# On the biaxial strain in the (110) plane at which Ga2SbAs (P-4m2) attains a set in-plane stress

At which biaxial strain in the (110) plane does the in-plane stress of Ga2SbAs (P-4m2) come to 1.28 GPa, within 0.10 GPa? Calculations with PBE, run in GPAW 26.7.0, are used to answer this. Only the settings -1.6, -0.8, +0.8 and +1.6 % can be used for runs.

The first run is made at -0.8 %. Result: -0.70 GPa.

The value so far is too low. Since more stretching needs more tensile stress, +0.8 % was run next. It gave 0.68 GPa.

The last two runs, joined by a straight line, point to about +1.50 %. At +1.6 %, the nearest available, 1.34 GPa is obtained.

This is close enough to the target. The search was completed in three runs.

The table below lists the runs described above, in the sequence in which they were performed.

```
strain (%)  in-plane stress (GPa)
-0.8                        -0.70
0.8                          0.68
1.6                          1.34
```